Finding a crystal with a specified lattice parameter a among crystals of space group P-43m

Which of 10 crystals of space group P-43m has a lattice parameter a of 6.06 Å, within 0.03 Å? This was determined by calculating the lattice parameter a of one candidate at a time in GPAW with revPBE.

The mean atomic mass is already known for every candidate and is listed below.

```
candidate  mean atomic mass (u)
Si7C                       26.1
Si7Sn                      39.4
Cd4Se3S                    89.8
ZnCd3O4                    58.3
Al3GaP4                    34.3
AlGa3P4                    45.0
Si4Ge3C                    42.8
SiGe7                      67.1
Cd4SeS3                    78.1
Si5Ge3                     44.8
```

The choice was guided by a trend seen in earlier results for crystals of space group P-43m: a higher mean atomic mass mostly comes with a larger lattice parameter a.

1. SiGe7 was calculated first and gives 5.76 Å.
2. This is too low, so a crystal with a higher mean atomic mass is taken next: Cd4Se3S, with a mean atomic mass of 89.8 u. It gives 6.18 Å.
3. From a straight line through the two most recent results, a mean atomic mass of about 83.3 u is expected to meet the target. Cd4SeS3, with 78.1 u, is nearest among those left and yields 6.04 Å.

For Cd4SeS3, 6.04 Å is obtained, close enough to 6.06 Å, so the search ends after three runs.